The task is to find, among 13 crystals of space group P6_3/mmc, one with an elastic constant C11 of 71.7 GPa, to within 10.0 GPa. Each candidate is calculated separately with PBEsol in GPAW. Previous calculations provide the mean nearest-neighbour distance of each candidate. They are listed in the table below.

```
candidate,mean nearest-neighbour distance (Å)
Cs2Te,3.7651
NaAuSe,2.7787
NaLiS,2.5773
Cs3AgO,3.0250
Y,3.5003
Ca,3.8490
TiAlMo2C2,2.2182
Pd,2.7379
Cs2Se,3.5817
ScInSe3,2.6428
Ti2AlB,2.3560
RbZnBr3,2.8149
AlW3C2,2.2279
```

Within crystals of space group P6_3/mmc, the elastic constant C11 has mostly been lower where the mean nearest-neighbour distance is larger, according to earlier results. This rule, limited to crystals of space group P6_3/mmc, steers the choice of candidates.

The first calculation, for TiAlMo2C2, gives an elastic constant C11 of 409.2 GPa.

The value is too high. A larger mean nearest-neighbour distance should help, so Cs2Se (3.5817 Å) is next. Its result is 32.1 GPa.

A straight line through the last two results puts the target at a mean nearest-neighbour distance of about 3.4385 Å. Of the candidates left, Y comes nearest (3.5003 Å), and it gives 78.2 GPa.

This crystal meets the target of 71.7 GPa, and the search stops after three runs.